Using UPET with PET-OMat-S, we vary the share of Zn replaced by Mg for ZnCN2 (I-42d) until its formation energy comes to −0.391 eV/atom, within 0.020 eV/atom. Calculations can be done at 0, 25, 50, 75 and 100 % only, which sets the resolution of the answer.

Starting from 75 %, the calculation returns −0.519 eV/atom. The result falls short of the target. To find the direction, we run at 100 % and obtain −0.644 eV/atom.

The straight line through the last two results meets the target at roughly 49 %. Running at the nearest setting, 50 %, gives −0.395 eV/atom. This is within the tolerance, so the search stops here.